**Matching a target effective electron mass within a set of crystals of space group R-3m that contain chlorine**

Which of 9 crystals of space group R-3m that contain chlorine has an effective electron mass of 1.110 mₑ, within 0.030 mₑ? We calculate the effective electron mass with r2SCAN in GPAW 26.7.0, one candidate at a time. Earlier calculations give the minimum direct gap of each candidate:

```
candidate   minimum direct gap (eV)
Cs2LiInCl6                     3.97
K2LiLuCl6                      5.74
RbICl2                         2.64
Cs2ClF                         5.63
KICl2                          2.63
Li2HCl                         4.65
K2BrCl                         5.22
CsICl2                         2.79
CsNaCl2                        5.29
```

In crystals of space group R-3m that contain chlorine, minimum direct gap and effective electron mass mostly move in opposite directions: a larger minimum direct gap goes with a smaller effective electron mass. Earlier results show this, and we use it here.

First candidate: Li2HCl. Result: 0.480 mₑ.

Since the result is too low, we choose a crystal with a smaller minimum direct gap. This is KICl2, at 2.63 eV. Its result is 1.114 mₑ.

So the search ends with this crystal, close enough to 1.110 mₑ.